Among 12 crystals of space group Pc that contain nitrogen, the one sought has a Young's modulus of 231.1 GPa, allowing 5.0 GPa. Its Young's modulus is obtained candidate by candidate with PET-MAD-S 1.6 in UPET 0.3.1. From earlier calculations, the volume per atom of every candidate is already known:

```
candidate  volume per atom (Å³)
Zn2SiGeN4                10.795
AlGaAsN                  17.407
Mg2GeSnN4                12.854
TaNbN2                   10.842
ZrWN2O2                  11.129
Ta2PN2Cl                 14.266
Nb2AsN                   15.340
Zn2SiSnN4                11.830
Mg2SiGeN4                11.182
Mg2SiSnN4                12.254
Zn2GeSnN4                12.398
AlGaPN                   15.233
```

Among crystals of space group Pc that contain nitrogen, a larger volume per atom has mostly gone with a lower Young's modulus in earlier results, and the search uses this to choose.

For Ta2PN2Cl, the first candidate, the calculation gives 163.4 GPa. With the result too low, Mg2GeSnN4 is chosen for its smaller volume per atom of 12.854 Å³. It returns 196.4 GPa. The last two points, taken on a straight line, suggest a volume per atom of about 11.369 Å³. The best remaining match is Mg2SiGeN4, with 11.182 Å³, and its result is 252.3 GPa. Joining the two latest results by a straight line points to a volume per atom of roughly 11.816 Å³. Zn2SiSnN4, with 11.830 Å³, is nearest among those left and yields 229.3 GPa. This crystal matches the target of 231.1 GPa and is the one that was looked for. The search ends after four runs.